For SrSi (Cmcm), the task is to find the biaxial strain in the (100) plane at which the mean nearest-neighbour distance equals 2.903 Å to within 0.002 Å. The runs below are PBE calculations done in Quantum ESPRESSO. The runs can only be made at the following settings: -1.2, 0, +1.2 and +2.4 %.

A first calculation at 0 % yields 2.876 Å. To correct a value that is too low, we use the fact that stretching a crystal usually moves its atoms apart. This leads to +1.2 %, and the run gives 2.889 Å. A straight line through the last two runs reaches the target at about +2.5 %. The nearest available setting is +2.4 %, which gives 2.902 Å. This is within the tolerance, so the search ends after three runs.